The task is to pick out, from 16 crystals of four elements, one with a formation energy of -0.632 eV/atom within 0.100 eV/atom. The candidates are calculated singly with MACE-MPA-0 in MACE. From previous calculations we know the mean nearest-neighbour distance for every candidate. Here they are:

```
candidate,structure,mean nearest-neighbour distance (Å)
Sr3ZrTiO7,I4mm,2.155
PtIrSiGe,Pmn2_1,2.463
KYSn2O6,Amm2,2.157
Sr2ZrSnO6,Amm2,2.198
YAlGaN3,Imm2,2.099
ZrTi2GeO8,Pm,1.857
YNbGe2O8,I-4,1.859
Sr2ZrRuO6,P4/mmm,2.182
ZrRu2PbO6,P4/mmm,2.110
SrHfTi2O6,R32,2.038
LaSmSb2Te2,P4mm,3.185
La2AlGaNi8,P-6m2,2.532
Hf2Nb2MoC5,R-3m,2.259
Ca2AlSbO6,Fm-3m,2.077
CsAsH2O4,P2_1/m,1.508
Sr2CaTi2O7,I4mm,2.097
```

Previous calculations on crystals of four elements show a pattern: where the mean nearest-neighbour distance is larger, the formation energy is mostly higher as well. This steers our choice. The first candidate is ZrRu2PbO6, and it gives -1.283 eV/atom. That is too low, so we moved to a crystal with a larger mean nearest-neighbour distance: Hf2Nb2MoC5, at 2.259 Å. It gives -0.598 eV/atom. This is the one we were looking for, found after two runs.